# Finding the biaxial strain in the (110) plane that gives BaS (rock salt) a chosen longitudinal speed of sound

Which biaxial strain in the (110) plane gives BaS (rock salt) a longitudinal speed of sound of 4.35 km/s, within 0.01 km/s? This is found by calculation, with PBEsol in Quantum ESPRESSO. Calculations are limited to -2.4, -1.6, -0.8 and 0 %.

The first run, at -2.4 %, gives 4.44 km/s. -1.6 % comes next and gives 4.40 km/s. The opening run, made at the end of the range, came out too high, which left only one direction to search. A straight line through the last two runs reaches the target at about -0.60 %. The nearest available setting, -0.8 %, gives 4.35 km/s. This lies close enough to the target of 4.35 km/s, and the search stops after three runs.

Summary of every run, earliest first.

| strain (%) | longitudinal speed of sound (km/s) |
|---|---|
| -2.4 | 4.44 |
| -1.6 | 4.40 |
| -0.8 | 4.35 |